For Sr2HfTiO6 (P4/mmm), we want a density of 6.45 g/cm³ (within 0.02 g/cm³) and ask which pressure gives it. Calculations with PBE in VASP 6.6.1 were used to find out. The runs were limited to 0, 3, 6 and 9 GPa, so no other settings were available to us.

At 0 GPa, the result is 6.23 g/cm³. So far the value is too low. We know that pressure raises the density, so the next step was 6 GPa, which gave 6.44 g/cm³. We stopped here, since this result is within the tolerance. In total the search took two runs.